For ThSeO (P4/nmm), which thickness of a film with (100) faces brings the band gap to 2.89 eV? We accept a result within 0.07 eV. Calculations are done with HSE06, using VASP 6.6.1. Geometry: relaxed with r2SCAN before the calculations shown here. Runs are possible only at 4, 6, 8 and 10 Å.

We start at 8 Å. The result is 2.66 eV. The value is too low. We do not yet know the direction, so we try 10 Å. This gives 2.32 eV.

The last step went the wrong way. So the next run is on the other side, at 4 Å. It gives 3.80 eV. So the answer lies between 4 Å and 8 Å. Next we try 6 Å. Result: 2.85 eV. Result: 6 Å, with 2.85 eV. That meets the target. Runs used: four runs.

Table of runs, in the order made:

```
thickness (Å)  band gap (eV)
8                       2.66
10                      2.32
4                       3.80
6                       2.85
```